### Choosing the strain along [11-20] under uniaxial stress that gives W2Se3S (P-6m2) a target minimum direct gap

In this exercise we ask at which strain along [11-20] under uniaxial stress the minimum direct gap of W2Se3S (P-6m2) reaches 1.29 eV, within 0.01 eV. We answer it with LDA calculations in SIESTA. Only the settings -3, -2, -1 and 0 % are open to us, so we work with these.

At 0 %, the first calculation gives 1.17 eV. We began at one end of the range and got a value below the target. The search can only continue in one direction now. Trying -1 % gives 1.23 eV.

Using a linear estimate through the last two points gives about -2.0 %. The nearest setting is -2 %, and there the value is 1.29 eV. This is within the tolerance, so the search ends here.